## Which biaxial strain in the (0001) plane gives CdCl2 (R-3m) the right mean nearest-neighbour distance

The question here is at which biaxial strain in the (0001) plane the mean nearest-neighbour distance of CdCl2 (R-3m) reaches 2.634 Å, within 0.001 Å. We'll answer it with r2SCAN+D3(BJ)-ATM calculations in the unnamed code. The runs are limited to -1, 0, +1 and +2 %, with nothing in between.

Our first run is at 0 %, and it comes out at 2.641 Å.
We know that stretching a crystal usually moves its atoms apart. With the current value too high, the sensible next step is −1 %, and that gives 2.634 Å.
This result meets the target within the tolerance, and with two runs made, we're finished.